I looked for a crystal among 9 crystals that contain hafnium with a formation energy of −0.8550 eV/atom within 0.0700 eV/atom, calculating one candidate at a time with rVV10 in VASP.

Earlier calculations already give the volume per atom of every candidate. They are listed below.

| candidate | volume per atom (Å³) |
|---|---|
| HfTiS6 (Pm) | 20.075 |
| HfSiGe2 (P-4m2) | 25.837 |
| HfTiSe6 (Pm) | 23.224 |
| HfVSe2S2 (P-3m1) | 21.685 |
| Hf3WTe4S4 (P3m1) | 25.119 |
| HfTiN2F2 (P-4m2) | 10.998 |
| HfTiO6 (Pm) | 11.038 |
| HfTiTe6 (Pm) | 29.572 |
| HfVS4 (P-3m1) | 20.390 |

Earlier results for crystals that contain hafnium show that those with a larger volume per atom mostly have a higher formation energy. I used this to choose the candidates.

1. First candidate: HfSiGe2, giving 0.3789 eV/atom.
2. Since the value is too high, the next choice is HfTiS6, whose volume per atom is smaller at 20.075 Å³. The result is −1.2260 eV/atom.
3. A straight line through the last two results puts the target at a volume per atom of about 21.407 Å³. Of those left, HfVSe2S2 comes nearest (21.685 Å³), and it gives −1.0347 eV/atom.
4. The linear estimate from the last two results is a volume per atom of about 23.197 Å³. The closest remaining candidate is HfTiSe6, at 23.224 Å³, giving −0.8613 eV/atom.

This is the crystal I was looking for, so the search ends here.